Finding the biaxial strain in the (0001) plane at which SiO2 (P3_121) has the electronic permittivity we want

Here is the question. At which biaxial strain in the (0001) plane does the electronic permittivity of SiO2 (P3_121) reach 2.45, within 0.01? We answer it with LDA calculations in the unnamed code. The catch is that runs exist for 0, +1.2, +2.4 and +3.6 % and for nothing in between.

At 0 %, the first run gives 2.54. With the extreme setting yielding an excessive value in the first run, the remaining candidates all lie on a single side. The subsequent calculation at +2.4 % returns 2.48.

The last two runs define a straight line. That line reaches the target around +3.6 %. So we go to +3.6 %, which gives 2.45. This is close enough to 2.45. We are done, after three runs.